At which pressure does the mean nearest-neighbour distance of RbPbI2Br (Pmmm) reach 3.083 Å, within 0.010 Å? We answer this with LDA calculations in GPAW. Only the settings 0, 2, 4 and 8 GPa are available for runs.

A first run at 0 GPa gives 3.204 Å.
So far the result is too high. We know that pressure usually brings the atoms closer together, so we move to 4 GPa and get 3.080 Å.
3.080 Å at 4 GPa meets the target. In total we needed two runs.
An interpolation between the runs puts exactly 3.083 Å at about 3.90 GPa.